Using r2SCAN in VASP, runs on WMoSeS3 (single layer) are made at several values of share of S replaced by Te until the lattice parameter b comes to 5.5677 Å, within 0.0200 Å. Only the settings 0, 33.3, 66.7 and 100 % were available for the calculations.

The initial run at 100 % returned 6.0567 Å. Because the first run was made at the extreme setting and its result was too high, the search can proceed in one direction only. The run at 66.7 % followed and gave 5.8476 Å. A linear estimate from the last two results places the target near 22 %. The run at 33.3 %, the closest setting available, gave 5.7183 Å. The last step went in the right direction but not far enough. The next run, at 0 %, gave 5.5673 Å. The target is thus met within the tolerance, and the search concludes.